### Setting the volume per atom of WMoTeSe3 (P3m1) by varying the strain along [1-100] under uniaxial stress

For WMoTeSe3 (P3m1), we look for the strain along [1-100] under uniaxial stress that brings the volume per atom to 20.834 Å³, within 0.010 Å³. The runs are done with PET-OMat-S+D3(BJ) in UPET 0.3.1. Runs can only be done at -2.25, -1.5, -0.75 and 0 %. Nothing in between is available.

A first run at 0 % gives a value of 20.921 Å³.

The value so far is too high. Since stretching a crystal usually gives it more volume, the next run moves to -0.75 %, which gives 20.831 Å³.

The target of 20.834 Å³ is met within the tolerance, and the search finishes after two runs.